**Screening of point defects in crystals that contain nitrogen for a wanted maximum gap near the Fermi level**

Which of 12 point defects in crystals that contain nitrogen has a maximum gap near the Fermi level of 0.35 eV, within 0.08 eV, is determined with PBE in Quantum ESPRESSO 7.5, the maximum gap near the Fermi level being calculated for one candidate at a time.

The candidates are listed below together with their distance to the site's neighbours, taken from earlier calculations.

| candidate | crystal structure | defect | mean distance to neighbours (Å) |
|---|---|---|---|
| Sc5AlN6 | C2/m | O-doped, cell of 24 atoms | 2.271 |
| Sc2InN3 | P-3m1 | Al-doped, cell of 36 atoms | 2.160 |
| AlGa2In3N6 | Cm | S-doped, cell of 36 atoms | 2.372 |
| Sc3GaN4 | Pmm2 | Cd-doped, cell of 32 atoms | 2.333 |
| ScAlGa2N4 | P3m1 | Sn-doped, cell of 32 atoms | 2.121 |
| Al2GaN3 | P6_3mc | 16.7% O | 2.047 |
| ScAlN2 | C2/m | Ge-doped, cell of 24 atoms | 2.165 |
| Sc3InN4 | Fmmm | S-doped, cell of 32 atoms | 2.472 |
| Y2ScInN4 | Pmmm | O-doped, cell of 32 atoms | 2.485 |
| GaN | wurtzite | S-doped, cell of 36 atoms | 2.302 |
| Si3N4 | P31c | Ge-doped, cell of 28 atoms | 1.837 |
| Y2Si3N4O3 | P-42_1m | B-doped, cell of 48 atoms | 1.579 |

Earlier results for point defects in crystals that contain nitrogen show that a larger distance to the site's neighbours mostly goes with a smaller maximum gap near the Fermi level. This is used to guide the choice.

1. As the first candidate, Ge-doped Si3N4 is calculated, and its maximum gap near the Fermi level comes out as 4.29 eV.
2. The value lies above the target. The next candidate, O-doped Y2ScInN4, has a larger distance to the site's neighbours (2.485 Å) and yields 0.43 eV.

The crystal sought is thus found after two runs.